Screening crystals that contain scandium for a target transverse speed of sound

I was looking for one among 13 crystals that contain scandium with a transverse speed of sound of 3.66 km/s, to within 0.10 km/s. Each candidate was calculated in turn in MACE 0.3.16 using MACE-MPA-0.

For each candidate, the volume per atom from earlier calculations is shown in the table.

```
candidate             volume per atom (Å³)
Sc3ZrHf2FeTe2 (Amm2)                21.431
YSc3AlN5 (R3m)                      11.542
Lu2ScAlO6 (R3)                      11.884
Sc7ZrN8 (Fm-3m)                     11.567
YScIn2N4 (I-4m2)                    13.108
Sc2GaInO6 (P-6m2)                   12.411
LaScAlBiO6 (R3)                     13.310
Sc4Pd3PtSb4 (P-43m)                 21.543
LuScGe2O7 (C2)                      13.222
Sc2GaAuGe2 (Pmm2)                   18.669
Sc2Ga2SiO8 (C2/m)                   11.877
YSc2GaN4 (P4/mmm)                   12.172
YScInN3 (P2/m)                      13.160
```

Among crystals that contain scandium, earlier results showed volume per atom and transverse speed of sound mostly moving in opposite directions: a larger volume per atom usually meant a lower transverse speed of sound. This guided the choice. The first candidate was Sc2Ga2SiO8, and its transverse speed of sound came out as 4.16 km/s. The result was above the target, so the next candidate needed a larger volume per atom. I chose LaScAlBiO6 (13.310 Å³), which gave 2.77 km/s. From a linear estimate based on the last two results, the target corresponded to a volume per atom of roughly 12.392 Å³. The closest remaining candidate was Sc2GaInO6, at 12.411 Å³, which gave 3.56 km/s. The result was within the tolerance, so the search among the crystals ended here after three runs.